Finding the pressure that gives NaSbF6 (Fm-3m) a wanted minimum direct gap

At which pressure does the minimum direct gap of NaSbF6 (Fm-3m) reach 9.80 eV, within 0.02 eV? To answer this, calculations with GLLB-SC in GPAW 26.7.0 are run at several settings. Before these calculations, the crystal structures had been relaxed with a different method, namely r2SCAN. In answering it, we can draw only on calculations at 0, 2.5, 5 and 10 GPa, the settings at which runs are possible.

A first calculation at 0 GPa returns 9.66 eV. The first run already used a setting at one end of the available range, and its value came out too low. Only settings on one side of it are therefore left to try, so the search moves on to 2.5 GPa, which gives 9.76 eV. The direction was correct but the step not large enough, so we continue to 5 GPa, which gives 9.87 eV. Between the neighbouring settings 2.5 GPa and 5 GPa the result passes the target of 9.80 eV, but neither of them lands within the tolerance. The search therefore stops here, with 2.5 GPa as the closest setting at 9.76 eV. Drawing a straight line between the two results, one would expect to hit the target at about 3.4 GPa.